This section describes a search: at which biaxial strain in the (11-20) plane does the minimum direct gap of MgO (P6_3/mmc) come to 5.53 eV, within 0.01 eV? The calculations were done with G0W0@PBE, using VASP. Structural relaxation was done beforehand with PBE. The choice is limited to -2.4, -1.6, -0.8 and 0 %. Runs at other settings are not possible.

Our starting point is 0 %, which gives 5.48 eV. Since the first run, at the very edge of the range, fell short of the target, the search could only move one way. The run at -1.6 % followed and returned 5.60 eV.

A linear estimate from the last two runs puts the target near -0.67 %. We run at -0.8 %, the closest setting available, and get 5.54 eV. The result lies within the tolerance, which completes the search after three runs.